## Screening crystals that contain chlorine for a target density

We search 12 crystals that contain chlorine for a crystal with a density of 4.43 g/cm³, accepting deviations up to 0.10 g/cm³. Each candidate is calculated separately with MACE-MPA-0+D3(BJ) in MACE 0.3.16.

The candidates are listed below together with their mean atomic mass, which is known beforehand.

```
candidate                   mean atomic mass (u)
LiCl (rock salt)                           21.20
Zn3Bi2S2Cl8 (C2/m)                         64.12
MgZnCl4 (C2/m)                             38.58
Cd2PCl (P3m1)                              72.81
Y4AsClO4 (P2/m)                            53.00
AuCl3 (P2_1/c)                             75.83
RbZnCl3 (P6_3/mmc)                         51.44
BiClO (Pnma)                               86.81
Li3AgCl4 (Pm-3m)                           33.81
NiCl2 (R-3m)                               43.20
CuBiSeCl2 (Cmcm)                           84.48
CsZnCl3 (cubic perovskite)                 60.93
```

In earlier results for crystals that contain chlorine, those with a higher mean atomic mass have mostly shown a higher density too, and the selection of candidates relies on this.

1. The search starts with CuBiSeCl2, whose density is calculated to be 6.16 g/cm³.
2. The result is above the target, so we continue with CsZnCl3, a candidate with a lower mean atomic mass (60.93 u), and obtain 4.06 g/cm³.
3. By a straight line through the last two results, the target lies near a mean atomic mass of 65.08 u. Zn3Bi2S2Cl8 comes closest among the rest (64.12 u) and gives 4.49 g/cm³.

The crystal therefore matches the target within the tolerance and is the one the search was looking for.